Finding the strain along [0001] under uniaxial stress that gives InAlN2 (P3m1) a chosen density

At what strain along [0001] under uniaxial stress does the density of InAlN2 (P3m1) reach 5.498 g/cm³, within 0.005 g/cm³? We answer this with calculations using WC in Quantum ESPRESSO. Only the following settings are available for runs: -4.5, -3, -1.5 and 0 %.

Starting at 0 %, we find 5.460 g/cm³. The value so far is too low. Since stretching a crystal usually lowers its density, the next setting should be -1.5 %. The run at -1.5 % gives 5.498 g/cm³. This result is close enough to the target of 5.498 g/cm³, and we stop here after two runs.